## Finding the strain along [100] under uniaxial stress for a target mean nearest-neighbour distance in Zr2VN3 (Immm)

The task is to find the strain along [100] under uniaxial stress that gives Zr2VN3 (Immm) a mean nearest-neighbour distance of 2.1838 Å. The result may differ from the target by 0.0006 Å. Each run uses PBEsol in VASP. The available settings are limited to -0.5, 0, +0.5 and +1 %.

A first calculation at 0 % yields 2.1751 Å.

The last value was too low. It is known that stretching a crystal usually moves its atoms apart. We therefore try +1 %. With this setting the result is 2.1836 Å.

The result falls inside the tolerance. The search is complete.